We are looking among 11 point defects in crystals that contain germanium for one with a defect formation energy of 3.1 eV, give or take 0.4 eV. Candidates are calculated one by one with MACE-MPA-0+D3(BJ) in MACE 0.3.16. The outward shift of the neighbours for each candidate is already known from earlier calculations:

| candidate | crystal structure | defect | mean outward shift of neighbours (Å) |
|---|---|---|---|
| Sr4CdHgGe2 | R-3m | Sr vacancy (next to 3 Cd, 4 Ge and 1 Hg), cell of 31 atoms | −0.65 |
| Co4Si3Ge | R3 | Co vacancy (next to 6 Co, 2 Ge and 5 Si), cell of 31 atoms | −0.04 |
| Sr3GeO5 | P-43m | Ge vacancy, cell of 35 atoms | 0.27 |
| SiGeN2O | Cm | Ge vacancy, cell of 29 atoms | −0.04 |
| Mg2TiGeO6 | R3 | Ti-on-Mg antisite (site 1 of 2), cell of 40 atoms | −0.08 |
| Si2GeSnO8 | Cmmm | O vacancy (next to 1 Ge and 2 Si), cell of 23 atoms | −0.19 |
| Y2SiGeO7 | Cm | Y vacancy, cell of 32 atoms | 0.38 |
| Zn2GeSnO6 | R3 | Zn-on-Ge antisite, cell of 40 atoms | 0.12 |
| CdAg2GeTe4 | I-4 | Ag vacancy (site 1 of 2), cell of 31 atoms | −0.31 |
| Hg2GeO4 | Fddd | Hg-on-Ge antisite, cell of 28 atoms | 0.42 |
| SiGe4SnN8 | R3m | N vacancy (next to 3 Ge and 1 Sn), cell of 27 atoms | −0.05 |

For point defects in crystals that contain germanium, earlier results point to a trend: the outward shift of the neighbours and the defect formation energy mostly rise together. So a larger outward shift of the neighbours suggests a higher defect formation energy, and we pick accordingly. We start with the N vacancy in SiGe4SnN8. Its defect formation energy is 1.9 eV. We fell short, so the next pick has a larger outward shift of the neighbours. That is the Co vacancy in Co4Si3Ge, with −0.04 Å, giving 1.5 eV. Against the rule of thumb, the Co vacancy in Co4Si3Ge ends up further from the target. Outward shift of the neighbours is only part of the picture, so the search goes on. We fell short, so the next pick has a larger outward shift of the neighbours. That is the Zn-on-Ge antisite in Zn2GeSnO6, with 0.12 Å, giving 3.1 eV. The search is done, since this crystal is the match. Total: three runs.